The aim is to find the biaxial strain in the (110) plane at which La4Rh3 (I-43d) has a volume per atom of 26.464 Å³, to within 0.020 Å³. The runs use r2SCAN in GPAW. The choice is limited to 0, +0.5, +1 and +1.5 %. Settings in between can't be run.

At 0 %, the result is 26.126 Å³.

We are too low at the moment. Since stretching a crystal usually gives it more volume, +1 % is the sensible next step. It comes out at 26.345 Å³.

A linear estimate from the last two points puts the target near +1.54 %. We run the closest available setting, +1.5 %, and get 26.459 Å³.

So the setting is +1.5 %, giving 26.459 Å³ against a target of 26.464 Å³. In total the search took three runs.